**Biaxial strain in the (11-20) plane at which Si3N4 (P31c) attains the wanted volume per atom**

The biaxial strain in the (11-20) plane at which the volume per atom of Si3N4 (P31c) reaches 10.448 Å³ within 0.010 Å³ is sought. It is determined by PBEsol calculations with the unnamed code. The settings available for runs are limited to -1, -0.5, 0, +0.5 and +1 %.

A first run is made at 0 %, giving 10.522 Å³. It is known that stretching a crystal usually gives it more volume. With the current value too high, -1 % was therefore chosen next, and 10.385 Å³ was obtained.

A straight line through the last two runs reaches the target at about -0.54 %. The nearest available setting is -0.5 %, which gives 10.453 Å³. With this, 10.448 Å³ is matched within the tolerance after three runs, and the search is closed.